## Finding a wanted shear modulus among crystals that contain oxygen

Among 10 crystals that contain oxygen, we look for a shear modulus of 14 GPa, give or take 2 GPa. The candidates are calculated one after another using SevenNet-l3i5 in SevenNet.

From earlier calculations we already know the volume per atom of each candidate:

| candidate | volume per atom (Å³) |
|---|---|
| Mg2TiGeO6 (R3) | 10.3 |
| Cs2TaNbO6 (Pmm2) | 18.8 |
| Rb3KNiHgO4 (Amm2) | 24.0 |
| HfSiN2O (Cc) | 15.3 |
| Ca2BiSbO6 (C2/m) | 14.4 |
| LaTi2SbO6 (Cm) | 13.0 |
| PbSO4 (Pmn2_1) | 15.8 |
| La2YAlO6 (Pm) | 17.2 |
| AlGa2InO6 (P-3m1) | 11.0 |
| Zn2CdSnO4 (P1) | 14.9 |

For crystals that contain oxygen, earlier results suggest a simple guide: a larger volume per atom usually comes with a lower shear modulus.

First up is HfSiN2O. Its shear modulus is 49 GPa. We need to come down, so we try a larger volume per atom: Cs2TaNbO6 at 18.8 Å³, which gives 31 GPa. Too high. We move to Rb3KNiHgO4, whose volume per atom is larger at 24.0 Å³, and get 13 GPa. That matches the target of 14 GPa, so this is the crystal we were looking for, found after three runs.